Out of 8 crystals that contain vanadium, which one has a formation energy of -0.3543 eV/atom, within 0.0600 eV/atom? We calculate formation energy one candidate at a time with PBE in VASP. We start from the mean atomic mass of each candidate, which is already known:

```
candidate    structure  mean atomic mass (u)
ScVIr6B          F-43m                   140
NbVN2             Pmma                    43
VFe2Ni            R-3m                    55
LiV2O4          spinel                    25
VMoAs2           P-3m1                    74
VCuGe2O6            R3                    36
TiVPb3            Cmce                   144
Nb2V2Fe2Sn5       Ibam                    90
```

So to pick the next candidate, we lean on what earlier results show for crystals that contain vanadium: those with a higher mean atomic mass mostly have a higher formation energy.

1. First up is NbVN2: -1.0812 eV/atom.
2. Too low. Next is VMoAs2, whose mean atomic mass is higher at 74 u, and it gives -0.3445 eV/atom.

So this is the crystal we were looking for.